Runs at different values of the biaxial strain in the (10-10) plane were performed with HISS in the unnamed code in order to bring the mean nearest-neighbour distance of TiS (NiAs type) to 2.4298 Å, within 0.0010 Å. Only the settings -2.4, -1.6, -0.8 and 0 % could be sampled in the runs.

At 0 %, a value of 2.4503 Å is obtained.

The last value was found to be too high. This points to the side of -1.6 %, because stretching a crystal usually moves its atoms apart, and a value of 2.4304 Å was obtained with that setting.

Since the deviation from 2.4298 Å is within the tolerance, this setting was accepted and the search was terminated after two runs.